The band gap of C (diamond) should come to 3.9 eV, within 0.1 eV. I searched for the strain along [001] under uniaxial stress that does this, using PBE in Elk 10.4.9. The structures were relaxed first, with PBEsol. These calculations used them as they were. We can only run it at -3, -2, -1 and 0 %.

I started at 0 %. That gave 4.2 eV. The value from the first run was too high, and that run already used an extreme setting. So the search can only go one way. -2 % comes next and gives 3.6 eV. A straight line through the last two runs reaches the target at about -1.0 %. The nearest available setting is -1 %. It gave 3.9 eV. This lies within the tolerance of the target. The search took three runs.